The task is to find, among 10 crystals with the wurtzite structure, a crystal whose minimum direct gap is 2.370 eV. A deviation of 0.300 eV is allowed. The calculations use GLLB-SC in GPAW 26.7.0, one crystal after another. The atomic positions and cells had already been relaxed with PBEsol. The table lists the known mean atomic mass of each candidate.

```
candidate	mean atomic mass (u)
MgS	28.18
LiBr	43.42
AlAs	50.95
ZnS	48.72
LiI	66.92
LiCl	21.20
AgBr	93.89
GeC	42.32
GaP	50.35
LiF	12.97
```

Earlier results for crystals with the wurtzite structure show that those with a higher mean atomic mass mostly have a smaller minimum direct gap. We use this to choose the next candidate.

The search begins with AlAs, which gives 3.114 eV. The value exceeds the target. Next is LiI, with a higher mean atomic mass, namely 66.92 u. The calculation gives 7.351 eV. For LiI the value moved the wrong way. The rule of thumb fails here. The mean atomic mass alone does not decide the result. We continue. We are too high. A crystal with a higher mean atomic mass should help. AgBr has 93.89 u and gives 2.512 eV. This is the crystal sought. We found it after three runs.